The question is which of 9 crystals of space group P6/mmm that contain tungsten has a density of 8.73 g/cm³, to within 0.40 g/cm³. The density is calculated for one candidate at a time with PBE in the unnamed plane-wave code. Known values of mean atomic mass for all candidates:

| candidate | mean atomic mass (u) |
|---|---|
| W2F3 | 85 |
| W2Pb | 192 |
| W4S | 153 |
| Cu3W2 | 112 |
| W3Sn2P | 137 |
| TaWSi4 | 80 |
| CuW2 | 144 |
| WSi4B | 51 |
| Ta3WN2 | 126 |

As a guide: in earlier results for crystals of space group P6/mmm that contain tungsten, a higher mean atomic mass usually came with a higher density. The first candidate is W2Pb, and its density comes out as 16.37 g/cm³. Too high. Moving to a lower mean atomic mass, we try Cu3W2 (112 u), which gives 11.43 g/cm³. Linear estimate from the last two results: a mean atomic mass of about 68 u. The closest remaining candidate is TaWSi4, at 80 u, which gives 5.17 g/cm³. By a linear estimate the target sits at a mean atomic mass of about 98 u, so the next candidate is W2F3, with 85 u, the nearest of those left. Result: 9.79 g/cm³. Stopping here. The target was 8.73 g/cm³, and the results together with the guiding rule put the mean atomic mass between 80 u and 85 u. No candidate still to be tried falls within that window. The nearest we got was W2F3's value of 9.79 g/cm³.